A search through crystals of space group P4_2/mmc for a given maximum zone-centre phonon frequency without LO shift

This search aims to find which of 8 crystals of space group P4_2/mmc reaches a maximum zone-centre phonon frequency without LO shift of 698 cm⁻¹, to within 10 cm⁻¹. The calculations use LDA in SIESTA 5.4.2, one crystal after another. Previous calculations supply the starting point here, namely the volume per atom of each candidate:

\begin{tabular}{lr}
\hline
candidate & volume per atom (Å³) \\
\hline
PtS & 18.025 \\
AgO & 13.915 \\
NiO & 9.303 \\
CuS & 17.079 \\
CoO & 8.929 \\
PdO & 11.973 \\
ZnO & 11.455 \\
CuSe & 20.137 \\
\hline
\end{tabular}

In earlier calculations on crystals of space group P4_2/mmc, a larger volume per atom has mostly been accompanied by a lower maximum zone-centre phonon frequency without LO shift, which gives the search a sensible direction. The calculation begins with PdO and returns 633 cm⁻¹. The value lies below the target. A smaller volume per atom is needed, and NiO, with 9.303 Å³, gives 694 cm⁻¹. This result is close enough to the target of 698 cm⁻¹, which makes this crystal the one sought.